A search among crystals that contain silicon for a wanted minimum direct gap

Calculations with PBEsol0 in PySCF are used to search 11 crystals that contain silicon. The target is a minimum direct gap of 4.4 eV, with a tolerance of 0.1 eV. One candidate is calculated at a time. A prior relaxation with PBE provided the crystal structures.

We already know the mean atomic mass of all candidates. It is listed below.

```
candidate           mean atomic mass (u)
SiGe3 (P3m1)                        61.5
GeSiO3 (Amm2)                       29.7
SiGe (zinc blende)                  50.4
SiPbC2 (P6_3mc)                     64.8
SiSn (zinc blende)                  73.4
Si2SnC3 (P3m1)                      35.2
Si2Sn (P3m1)                        58.3
GeSiC2 (P6_3mc)                     31.2
Si2Ge (P3m1)                        42.9
SiGe (Pmma)                         50.4
SiSnC2 (P6_3mc)                     42.7
```

Earlier results suggest a rule that holds for crystals that contain silicon. Where the mean atomic mass is higher, the minimum direct gap is mostly smaller. We follow this rule in choosing candidates.

First, GeSiC2 is calculated. Its minimum direct gap is 5.4 eV.

Too high. We move to a higher mean atomic mass and select SiSnC2, with 42.7 u. There the value is 4.5 eV.

This is the crystal we were looking for.